Calculations with LDA in GPAW 26.7.0 are used to identify the biaxial strain in the (100) plane that brings the density of WMoSiC (Pmm2) to 10.61 g/cm³, within 0.01 g/cm³. Only the settings -0.5, 0, +0.5 and +1 % are accessible to calculation.

The search begins at 0 %, where the result is 10.67 g/cm³. The result so far is too high. The relation that stretching a crystal usually lowers its density determines the side on which the search continues, and the calculation at +0.5 % yields 10.61 g/cm³. This value lies within the tolerance, and the search concludes.